**Selecting a crystal by defect formation energy from silicon vacancies in crystals that contain germanium**

I searched 11 silicon vacancies in crystals that contain germanium for a defect formation energy of 2.7 eV within 0.3 eV. The defect formation energy of each candidate was computed individually with PBEsol in VASP. For each candidate, the outward shift of the neighbours was already available from earlier calculations. These values are as follows.

| candidate | crystal structure | defect | mean outward shift of neighbours (Å) |
|---|---|---|---|
| Si3GeO8 | C2/m | Si vacancy (site 1 of 2), cell of 35 atoms | 0.1 |
| Si2GeN4 | Imma | Si vacancy (6-fold site), cell of 27 atoms | 0.2 |
| Si2GeSnC2 | P3m1 | Si vacancy (4-fold site), cell of 23 atoms | 0.0 |
| Si5GeSnC5 | P3m1 | Si vacancy (site 3 of 5), cell of 35 atoms | 0.4 |
| Si3Ge2 | Imm2 | Si vacancy (next to 1 Ge and 3 Si), cell of 29 atoms | -0.5 |
| Si4Ge3Sn | P3m1 | Si vacancy (next to 1 Ge and 3 Si), cell of 31 atoms | -0.5 |
| Si5Ge4Sn3 | P3m1 | Si vacancy (site 1 of 5), cell of 35 atoms | -0.3 |
| Si4GeC | Imm2 | Si vacancy (site 1 of 4), cell of 29 atoms | -0.4 |
| Si14GeSn | P-42m | Si vacancy (site 5 of 5), cell of 31 atoms | -0.2 |
| Si5Ge3Sn4 | Cm | Si vacancy (site 1 of 5), cell of 35 atoms | -0.4 |
| Si4GeC3 | P6_3mc | Si vacancy (site 1 of 2), cell of 31 atoms | 0.2 |

Earlier results show a tendency among silicon vacancies in crystals that contain germanium: a larger outward shift of the neighbours mostly goes with a higher defect formation energy. This served as a guide for the choice. I began with the Si vacancy in Si14GeSn, which gave 3.5 eV. This is too high, so I turned to a crystal with a smaller outward shift of the neighbours: the Si vacancy in Si5Ge4Sn3, whose outward shift of the neighbours is -0.3 Å. It gave 2.6 eV. This crystal is the one that was sought, and the search ended after two runs.